Among 12 crystals that contain arsenic, we look for one that reaches a band gap of 1.234 eV, within 0.050 eV, calculating each candidate with G0W0@PBE in VASP. The crystal structures come from an earlier relaxation with PBEsol.

We start from the mean atomic mass of each candidate, which the table gives:

```
candidate,mean atomic mass (u)
Al2InAsP2 (I-4m2),50.94
Al2GaAsP2 (Imm2),43.43
GaInAsP (Pmn2_1),72.61
CaMg2BiAs (P3m1),74.52
Al3As2P (Imm2),43.63
Al3As2P (Cmc2_1),43.63
GaBAs2 (P-4m2),57.59
Al4As3P (I-42m),45.46
Al5InSb2As4 (Pmm2),66.08
Ga4AsP3 (P-4m2),55.84
AlIn3As4 (Cm),83.89
LiMgAs (half-Heusler),35.39
```

Earlier results for crystals that contain arsenic guide the search. In these crystals, the band gap is mostly smaller when the mean atomic mass is higher.

Starting with Al3As2P (Imm2), we find a band gap of 2.046 eV. This is too high, so the next candidate has a higher mean atomic mass: Al5InSb2As4, with 66.08 u. It gives 1.264 eV. With this result, the search has found the crystal it needs.